The question was at which share of F replaced by Cl the density of LiF (rock salt) came to 2.287 g/cm³, within 0.007 g/cm³. This was answered by LDA calculations in GPAW 26.7.0. We could run the calculations at 0, 25, 50, 75 and 100 %, and at no other settings.

Started at 50 %. Result: 2.348 g/cm³. Since the value was too high and one run gave no direction, the next run was placed at 100 %. Result: 2.268 g/cm³.

The target lay between the results at 50 % and 100 %, so the next run was at 75 %, between them. It gave 2.286 g/cm³. The result lay within the tolerance, so the search stopped there.